Dependence of the effective electron mass of La2TaSbO8 (Cm) on biaxial strain in the (010) plane

The aim was to find the biaxial strain in the (010) plane at which the effective electron mass of La2TaSbO8 (Cm) reached 1.409 mₑ, within 0.006 mₑ. This was determined by calculations with PBEsol in the unnamed code. No settings other than -1, 0, +1 and +2 % could be used for the runs.

The initial setting was 0 %, for which 1.466 mₑ was obtained. The result exceeded the target. With only one run, the direction of change was not yet known, so a further run was made at +2 %, which gave 1.406 mₑ. The run at +2 % gave 1.406 mₑ, which met the target of 1.409 mₑ, so the search concluded after two runs.